I look for a minimum direct gap of 4.431 eV, within 0.100 eV, among 12 crystals of space group P3m1 that contain oxygen. Each candidate is calculated separately with AM05 in SIESTA 5.4.2. Each candidate with its known mean atomic mass:

| candidate | mean atomic mass (u) |
|---|---|
| SiGe2PbO8 | 42.4 |
| La5YO9 | 61.8 |
| Mg4SiGeO8 | 23.3 |
| Si3GeO8 | 23.7 |
| Si3CO8 | 18.7 |
| Zn4SiGeO8 | 35.0 |
| ZnBeO2 | 26.6 |
| ZrSi3O8 | 25.3 |
| SiGe2SnO8 | 35.0 |
| Si3SnO8 | 27.6 |
| Cd4SiGeO8 | 48.5 |
| TiSi3O8 | 21.7 |

I rely on a trend seen in earlier results for crystals of space group P3m1 that contain oxygen: a higher mean atomic mass usually means a smaller minimum direct gap.

1. The first calculation, for ZnBeO2, gives 2.259 eV.
2. That is below the target. Next is Si3CO8, with a lower mean atomic mass of 18.7 u. Result: 4.716 eV.
3. The last two results, joined by a straight line, point to a mean atomic mass of about 19.6 u. I pick TiSi3O8, at 21.7 u, and get 4.399 eV.

That matches 4.431 eV, so the search ends here.